Calculations with MACE-MPA-0 in MACE are carried out on 12 crystals of space group Cm, one at a time, to find one with a volume per atom of 18.81 Å³, within 0.90 Å³.

The known values of mean atomic mass for the candidates are given below.

```
candidate    mean atomic mass (u)
TaWN2                       98.20
Zn2CdHgS4                   71.50
Al2Ga2AsP2N                 43.04
AlGaB2N4                    21.79
MnFe5Ge2Sn2                 71.68
TaSi5SnC5                   41.68
Sc3AlB2N6                   22.29
Al4GaBN6                    22.71
GaAlAs2                     61.64
CdHg3Te2SeS                135.05
Ga2Ni3Sn2                   78.99
Mg2CdHgTe4                 109.00
```

For crystals of space group Cm, previous results indicate that the volume per atom is mostly larger where the mean atomic mass is higher. The next candidate is chosen on this basis.

The first candidate is Mg2CdHgTe4, whose volume per atom comes out as 35.83 Å³. The value lies above the target. The search therefore moves to TaSi5SnC5, whose mean atomic mass of 41.68 u is lower, and obtains 12.74 Å³. A straight line through the last two results places the target at a mean atomic mass of about 59.38 u. Of the remaining candidates, GaAlAs2 comes closest, at 61.64 u, and gives 23.64 Å³. The straight line through the two latest results reaches the target at a mean atomic mass near 52.80 u. Al2Ga2AsP2N, whose mean atomic mass of 43.04 u is the closest among those left, gives 18.38 Å³. With this result the search is complete after four runs. The crystal matches 18.81 Å³ within the tolerance.